Goal: find, among 11 crystals of space group I-42d, one with a minimum optical phonon frequency of 77.9 cm⁻¹ (±2.0 cm⁻¹). Each candidate is calculated in turn with PBEsol in the unnamed code. The volume per atom of every candidate is already known from previous calculations:

```
candidate  volume per atom (Å³)
MgSnP2                   24.830
CdGeAs2                  24.966
MgGeSb2                  31.101
GaAlSb2                  28.862
CdZnS2                   21.761
NaAlTe2                  32.986
Hf2GeN4                  12.578
MgGeAs2                  24.600
LiAlSe2                  22.887
CdSnP2                   25.051
GeSe2                    26.834
```

Among crystals of space group I-42d, those with a larger volume per atom have mostly had a lower minimum optical phonon frequency in earlier results. That guides which candidate to try.

Starting with CdZnS2: 63.5 cm⁻¹. Fell short. Next, Hf2GeN4, whose volume per atom is smaller at 12.578 Å³, gives 78.4 cm⁻¹. So this one matches 77.9 cm⁻¹, and the search ends here.